Calculations with HSE06@PBE, performed in GPAW 26.7.0, are used to locate the thickness of a film with (001) faces at which SiO2 (P4_12_12) has a minimum direct gap of 5.30 eV, within 0.02 eV. Relaxation of the crystal structures preceded these calculations and was carried out with PBEsol. Within this study, a crystal can be computed at 5.3, 7, 8.8 and 10.6 Å only.

The first run, at 10.6 Å, gives 5.63 eV. Since the first run already used an extreme setting and its result came out too high, there was no choice about the direction of the next step. That step was 7 Å, with a result of 5.50 eV. The last step went the right way but not far enough, so the next run is at 5.3 Å, further on. It gives 5.31 eV. This meets the target within the tolerance, and three runs were needed in all.